Using AM05 in SIESTA, I searched for the thickness of a film with (10-10) faces at which the work function of AlCu (R-3m) equals 4.129 eV, within a tolerance of 0.003 eV. The crystal structures had been relaxed beforehand with PBEsol. As it stands, we can compute results at 4.8, 5.6, 6.3 and 7.1 Å and at no other settings.

The starting point was 4.8 Å, where the result was 4.255 eV. With the extreme setting of the first run giving too high a result, every remaining candidate lay on a single side of it. Of these, 6.3 Å was tried next, and the calculation returned 4.135 eV.

The direction was right, though the step was too small. A run further on, at 7.1 Å, gave 4.127 eV. At 7.1 Å the value of 4.127 eV meets the target of 4.129 eV, and the search was complete after three runs.